The question was which of 10 crystals of space group Cmc2_1 came to a shear modulus of 44 GPa, within 3 GPa. Candidates were calculated one after the other with PET-OMat-S in UPET. Earlier calculations had given the volume per atom for every candidate. These values are listed below.

```
candidate   volume per atom (Å³)
Pd4Si3Ge                  15.467
Li2FeO3                   11.139
Al2InP3                   22.496
Al2InN3                   12.199
CrMo2N3                    9.543
MgZn2Se2S                 23.489
Na6ZnSe2S2                23.451
Al2InAs3                  25.324
Pd3PtGe4                  16.692
AlIn2N3                   13.982
```

For crystals of space group Cmc2_1, earlier results showed volume per atom and shear modulus moving in opposite directions: where the volume per atom was larger, the shear modulus was mostly lower. The candidates were chosen accordingly.

A first calculation on Al2InN3 gave a shear modulus of 100 GPa. Above target, so the search went to Pd4Si3Ge, whose volume per atom of 15.467 Å³ is larger. Result: 48 GPa. A linear estimate gave a volume per atom of about 15.718 Å³ for the target. Among the remaining crystals, Pd3PtGe4 (16.692 Å³) came nearest. It gave 45 GPa. The value fell within the tolerance, so the search ended with this crystal.